## Setting the density of Si2Ge3SnN8 (Pm) by varying the biaxial strain in the (010) plane

We look for the biaxial strain in the (010) plane that brings the density of Si2Ge3SnN8 (Pm) to 4.88 g/cm³, allowing a tolerance of 0.01 g/cm³. The calculations use MACE-MPA-0+D3(BJ) in MACE. Calculations are available only at -0.5, 0, +0.5 and +1 %, so the answer has to be one of these settings.

The first run, at 0 %, gives 4.85 g/cm³. With the value too low, the relevant fact is that stretching a crystal usually lowers its density. Accordingly the next run uses -0.5 %, giving 4.88 g/cm³. This lies within the tolerance, so 4.88 g/cm³ counts as reached after two runs in total.